Aim: among 13 crystals that contain arsenic, find one with an effective hole mass of 0.231 mₑ, within 0.006 mₑ. Candidates are calculated one by one with HSE06 in VASP 6.6.1.

Values of band gap for the candidates come from earlier calculations and are given below.

| candidate | structure | band gap (eV) |
|---|---|---|
| Be2SiSnSbAs3 | P1 | 0.92 |
| SrMg2AsP | P3m1 | 2.00 |
| Ba2Ca2BiAsS | I4mm | 1.03 |
| GaIn6As7 | R3 | 0.50 |
| ZnSiAsP | I2_12_12_1 | 1.87 |
| Al2SbAs | P3m1 | 0.99 |
| GaAlAs2 | P3m1 | 1.68 |
| MgSiSbAs | I2_12_12_1 | 1.28 |
| MgSnAsP | I2_12_12_1 | 1.71 |
| CsZnAs | P-6m2 | 1.05 |
| CaAlAsO | P6_3mc | 2.88 |
| ZnSiSbAs | I2_12_12_1 | 1.07 |
| CaGaAsO | P6_3mc | 2.47 |

Earlier results suggest a rule for crystals that contain arsenic. Those with a larger band gap mostly show a larger effective hole mass, and the next candidate is picked accordingly. CaAlAsO is calculated first and gives 0.325 mₑ. That is too high, so next comes a crystal with a smaller band gap: ZnSiAsP, at 1.87 eV. It gives 0.279 mₑ. A straight line through the two latest results meets the target at a band gap of about 0.82 eV. Be2SiSnSbAs3 (0.92 eV) is the nearest still untried, and it gives 0.185 mₑ. A straight line through the last two results puts the target at a band gap of about 1.38 eV. Of those left, MgSiSbAs comes nearest (1.28 eV) and gives 0.215 mₑ. Joining the last two points with a straight line gives a band gap near 1.47 eV. GaAlAs2, with 1.68 eV, is nearest among the rest and gives 0.232 mₑ. This is the crystal in question, and the search ends.